Finding the strain along [1-100] under uniaxial stress that gives SiGe (wurtzite) a desired transverse strain

For SiGe (wurtzite), we searched for the strain along [1-100] under uniaxial stress that brings the transverse strain to 0.15 %, allowing a deviation of 0.03 %, using PBE as implemented in the unnamed code. Runs are available at -2, -1, +1 and +2 % and at no other settings.

At +1 %, the starting point, the result is -0.16 %. The value so far is too low. Since a crystal that is stretched in one direction usually shrinks across it, the next run moved to -1 %, which gave 0.17 %.

That result lies within the tolerance, and no further runs were needed. The search took two runs in total. An interpolation between the runs places a value of exactly 0.15 % at roughly -0.88 %.